The question is which of these 9 crystals that contain aluminium has a band gap of 1.2 eV, within 0.1 eV. The band gap is calculated with PBEsol in SIESTA, one candidate at a time. These runs start from structures that had already been relaxed with PBE. Here is the mean atomic mass for all candidates, which was known beforehand.

| candidate | structure | mean atomic mass (u) |
|---|---|---|
| Al3In2B3N8 | Pm | 28.44 |
| Al2GaInN4 | P3m1 | 36.82 |
| La2AlFeO6 | P4/mmm | 45.66 |
| AlCo | C2/m | 42.96 |
| TiTaAl4 | Amm2 | 56.12 |
| Sc3Al2N5 | R-3m | 25.89 |
| La3MnAl2O9 | P4/mmm | 44.64 |
| AlGaO3 | R3 | 28.94 |
| CaAl2S4 | spinel | 31.75 |

In earlier results for crystals that contain aluminium, the mean atomic mass and the band gap mostly move in opposite directions. A higher mean atomic mass therefore points to a smaller band gap, and that guides the choice.

1. For La3MnAl2O9, the first candidate, the result is 0.0 eV.
2. The result is below the target, so I moved to a crystal with a lower mean atomic mass, namely Al2GaInN4 at 36.82 u. It gives 1.2 eV.

That matches the target within the tolerance, so the search stops with this crystal.